Runs at different values of the biaxial strain in the (0001) plane were performed with PBE+D3(BJ) in GPAW in order to bring the density of VPtSe3S (P3m1) to 7.301 g/cm³, within 0.009 g/cm³. The settings accessible to the calculations are restricted to -1.6, -0.8, 0, +0.8 and +1.6 %.

At +0.8 %, a value of 7.355 g/cm³ is obtained.

It is known that stretching a crystal usually lowers its density. With the value so far too high, +1.6 % was therefore calculated next, giving 7.300 g/cm³.

The target value, 7.301 g/cm³, is thus reached within the tolerance, and the search was stopped.